The question addressed is which of 10 films that contain germanium has an ionisation energy of 5.371 eV, within 0.080 eV. The ionisation energy is calculated one candidate at a time with PBE in VASP 6.6.1.

Below, the candidates are listed together with their band gap, known from earlier calculations.

```
candidate          crystal structure                   film  band gap (eV)
Ge6P2N4O3(110)                     –  9 Å, P at the surface          0.534
Ge2SnTeSe2(11-20)               P3m1                  8.3 Å          0.793
K2Au2GeSe4(010)                 Fddd                 14.0 Å          1.429
BaGeF6(11-20)                   R-3m                  7.5 Å          5.735
SiGeN2O(010)                      Cm                  6.0 Å          1.722
Si4GeSn(010)                    Imm2        4.0 Å, H-capped          1.531
Ge5Sn(001)                      C2/m       10.7 Å, H-capped          0.477
GeSe2(100)                      Fdd2                 12.8 Å          1.168
Ge2N2O(110)                     Imm2                  5.9 Å          1.392
SiGe2C3(010)                      Cm                  6.4 Å          0.281
```

For films that contain germanium, it is known from earlier results that a larger band gap mostly goes with a higher ionisation energy. Candidates are chosen with this in mind. A first calculation was made for Ge2SnTeSe2(11-20), giving 4.838 eV. The value is too low. The search moves to a larger band gap. For Ge2N2O(110), with 1.392 eV, the result is 6.427 eV. A linear estimate from the last two results places the target near a band gap of 0.994 eV. The closest remaining candidate is GeSe2(100), at 1.168 eV, for which 5.419 eV was obtained. This crystal is therefore taken to be the one sought, and the search is concluded after three runs.